Here the aim was an effective hole mass of 3.758 mₑ, within 0.070 mₑ, among 11 crystals of space group P1. Each candidate was calculated in turn at the PBEsol level in the unnamed plane-wave code.

Values of the minimum direct gap from earlier calculations are available for all candidates and are collected in the table below.

| candidate | minimum direct gap (eV) |
|---|---|
| Al2Ga3InAs4P2 | 1.0 |
| ScInSiGeO7 | 3.3 |
| Li2ZnGeTe2Se2 | 1.5 |
| SiGeSn2O8 | 2.6 |
| Al2Ga4As3P3 | 1.3 |
| ZnBe2Cd3S6 | 1.9 |
| Zn2HgS3 | 1.0 |
| ZrHf2Si3N8 | 2.6 |
| SiGe2SnO8 | 3.4 |
| Ge3Se4O2 | 1.5 |
| AlGaCu2SeS3 | 1.0 |

For crystals of space group P1, earlier results indicate that the effective hole mass is mostly larger where the minimum direct gap is larger. This served as a guide in the search. Starting with ZnBe2Cd3S6, we obtain an effective hole mass of 0.428 mₑ. With the value below the target, we turned to SiGe2SnO8, whose minimum direct gap is larger at 3.4 eV, giving 3.718 mₑ. Since its value matches the target of 3.758 mₑ within the tolerance, this crystal is the one that was looked for.